### Search among crystals that contain gallium for a given transverse speed of sound

Using PET-MAD-S 1.6 in UPET, candidates from 13 crystals that contain gallium are calculated in turn to find a transverse speed of sound of 2.36 km/s, within 0.10 km/s.

Known volume per atom of the candidates, taken from earlier calculations:

```
candidate    structure  volume per atom (Å³)
GaInSbP           Pmm2                  27.1
LiGa             Fd-3m                  14.8
AlGaSe3           C2/m                  22.5
Sc2GaN3           P3m1                  13.3
GaB5P6            P31m                  12.9
AlGa2As2P           P1                  22.0
GaIn4BAs3P3         Cm                  23.2
AlGaInP3          I4mm                  19.4
Ga3In2As4N         R3m                  22.3
Al3GaIn2N6        P3m1                  12.2
Y6ZnGaC2         Fm-3m                  23.0
Al3Ga4InSb8        R3m                  29.9
Al2GaB3N6         P31m                   8.3
```

The choice follows earlier results for crystals that contain gallium: those with a larger volume per atom mostly have a lower transverse speed of sound.

Sc2GaN3 is calculated first and gives 3.14 km/s. The value lies above the target. A larger volume per atom is called for, and AlGaInP3, at 19.4 Å³, gives 3.24 km/s. AlGaInP3 breaks the rule of thumb: its result lies further from the target. The volume per atom does not settle everything, and the search continues. Since the value is too high, GaIn4BAs3P3 is tried next for its larger volume per atom of 23.2 Å³. It gives 2.68 km/s. A linear estimate from the last two results points to a volume per atom near 25.4 Å³. The closest remaining candidate is GaInSbP, at 27.1 Å³, which gives 2.40 km/s. This is the crystal sought, and the search ends.